This section determines the biaxial strain in the (010) plane required for AlNiCu2 (P2/m) to reach a mean nearest-neighbour distance of 2.465 Å within 0.002 Å. All runs were performed in CP2K at the LDA level. Calculations are available only at 0, +1.2, +2.4 and +3.6 %.

An initial calculation at 0 % resulted in 2.455 Å. It is known that stretching a crystal usually moves its atoms apart. Because the current value is too low, +1.2 % was chosen next, and it yielded 2.466 Å. This is within the tolerance of the target, and the search was ended after two runs. If exactly 2.465 Å is required, interpolation between the runs gives a setting of about +1.09 %.